A crystal with a maximum zone-centre phonon frequency without LO shift of 600.14 cm⁻¹, within a tolerance of 8.00 cm⁻¹, is sought among 14 crystals that contain oxygen. Calculations are performed one crystal at a time, with LDA+U in the unnamed code. The mean atomic mass of each candidate is already known and is listed below.

```
candidate  structure  mean atomic mass (u)
Cu2O           Pn-3m                    48
TiSiO4          Cmmm                    23
YCuO2       P6_3/mmc                    46
LiYO2       P6_3/mmc                    32
YAgO2       P6_3/mmc                    57
Li2O           Pn-3m                    10
ZnSnO3           R32                    46
ZrGeO4         P-4m2                    38
La2MgHfO6        R-3                    58
La2MgSiO6        R-3                    43
SnSiO4          Cmmm                    35
ZrSiO4          Cmmm                    31
Ag2O           Pn-3m                    77
La2MgGeO6        R-3                    47
```

In earlier results for crystals that contain oxygen, the mean atomic mass and the maximum zone-centre phonon frequency without LO shift mostly move in opposite directions: a higher mean atomic mass goes with a lower maximum zone-centre phonon frequency without LO shift. This trend is used in selecting the next candidate.

A first calculation for ZrGeO4 gave a maximum zone-centre phonon frequency without LO shift of 719.49 cm⁻¹.

Since the value was above the target, YAgO2 was tried next, with a higher mean atomic mass of 57 u. The result was 678.14 cm⁻¹.

To bring the value down, the search moved to a higher mean atomic mass: Ag2O, with 77 u, gave 599.01 cm⁻¹.

A suitable crystal has been found in Ag2O, with 599.01 cm⁻¹, after three runs in total.